The question is at which shear strain between [1-100] and [11-20] the minimum direct gap of Mg3Cd3SeS5 (P3m1) reaches 1.643 eV, within 0.007 eV. I answered it with PBE calculations in VASP. For this one, runs can be done at 0, +2.25, +4.5 and +6.75 % and nowhere in between.

Starting at +6.75 %, the run gives 1.508 eV. The first run already used the setting at the end of the range, and the value came out too low. That leaves only the settings on one side to try, so the next run was +2.25 %. It gave 1.604 eV.

From the last two results, a straight line hits the target at roughly +0.4 %. The nearest setting, 0 %, gives 1.646 eV. That is within the tolerance, so the search stops here.